Which shear strain between [110] and [001] gives BaTiO3 (cubic perovskite) a maximum zone-centre phonon frequency without LO shift of 645.4 cm⁻¹, within 0.8 cm⁻¹? To find out, we ran rigid-ion Morse calculations in LAMMPS at several settings. The available settings for this search are 0, +0.75, +1.5 and +2.25 %, so the answer has to be taken from these alone.

We begin at 0 %, which yields 643.6 cm⁻¹. Since the value from the first run is too low and that run already used the end of the range, every remaining candidate lies on one side. The next candidate, +1.5 %, gives 651.3 cm⁻¹. The target is enclosed by the runs at 0 % and +1.5 %. A run at +0.75 %, between these two, yields 647.4 cm⁻¹. The search ends without a setting inside the tolerance. The target of 645.4 cm⁻¹ falls between the results for 0 % and +0.75 %, which are adjacent among the available settings, yet both miss it. 0 % comes closest, with 643.6 cm⁻¹. Interpolating linearly between the two gives an estimate of about +0.36 %.